**Sn3Se4S2 (single layer): matching a target band gap by varying the share of Se replaced by Te**

The question was at which share of Se replaced by Te the band gap of Sn3Se4S2 (single layer) reached 1.113 eV, within 0.030 eV. We answered it with HSE06 calculations in VASP. A prior relaxation with PBEsol supplied the crystal structures. We could run the calculations at 0, 25, 50 and 75 % and at no other settings.

The first run was at 75 %. It gave 0.734 eV. The first run sat at the edge of the available settings, and its value came out too low. That left one side to search. 25 % came next and gave 1.199 eV.

The runs at 25 % and 75 % bracketed the target. The next run was at 50 %, in between. It gave 1.133 eV. The result was close enough to the target of 1.113 eV. The search ended after three runs. Interpolating between the runs, exactly 1.113 eV would have been reached at about 51.3 %.